We search 11 crystals of two elements for a band gap of 7.265 eV, within 0.200 eV. Each candidate needs its own calculation. These use r2SCAN in VASP. The crystal structures were relaxed beforehand with HSE06+D3.

For all candidates, the mean atomic mass is known in advance. It is listed below.

\begin{tabular}{lrr}
\hline
candidate & structure & mean atomic mass (u) \\
\hline
HgO & C2/c & 108.3 \\
CO2 & P4\_2/mnm & 14.7 \\
CF4 & C2/c & 17.6 \\
Al2Se5 & C2/m & 64.1 \\
CO2 & rutile & 14.7 \\
AsSe2 & C2 & 77.6 \\
SnS2 & P6\_3mc & 60.9 \\
Se2C & Pbcn & 56.7 \\
SnS2 & R-3m & 60.9 \\
CS2 & Pbcn & 25.4 \\
InBr3 & C2/m & 88.6 \\
\hline
\end{tabular}

Earlier data on crystals of two elements help here. In these, the band gap is mostly smaller where the mean atomic mass is higher. This tells us which candidate to try. We start with InBr3. The result is 3.179 eV. This is too low. So we pick a crystal with a lower mean atomic mass: SnS2 (P6_3mc), with 60.9 u. It gives 1.754 eV. Against the rule of thumb, SnS2 (P6_3mc) moved the result away from the target. So the mean atomic mass does not explain everything. The search continues. We are below the target. Next is CO2 (P4_2/mnm), with a lower mean atomic mass of 14.7 u. Its result is 7.197 eV. This is the crystal we were looking for. The search stops here.